**Finding the share of Ga replaced by Al at which GaAs (zinc blende) attains a chosen volume per atom**

I sought the share of Ga replaced by Al at which the volume per atom of GaAs (zinc blende) reaches 23.48 Å³ within 0.01 Å³, using MACE-MPA-0 calculations in MACE. Calculations can be carried out only at the following settings: 0, 25, 50, 75 and 100 %.

The first run, at 50 %, gave 23.56 Å³.

With the result above the target and no direction yet known, I tried 25 % next, which gave 23.60 Å³.

A straight line through the last two runs reaches the target at about 100 %. The nearest available setting is 100 %, which gave 23.37 Å³.

The last two runs, joined by a straight line, point to about 64 %. At 75 %, the closest available setting, I obtained 23.48 Å³.

The result agrees with the target within the tolerance, and the search was complete after four runs.

The table below lists all the runs described above in the order in which I carried them out.

| share replaced (%) | volume per atom (Å³) |
|---|---|
| 50 | 23.56 |
| 25 | 23.60 |
| 100 | 23.37 |
| 75 | 23.48 |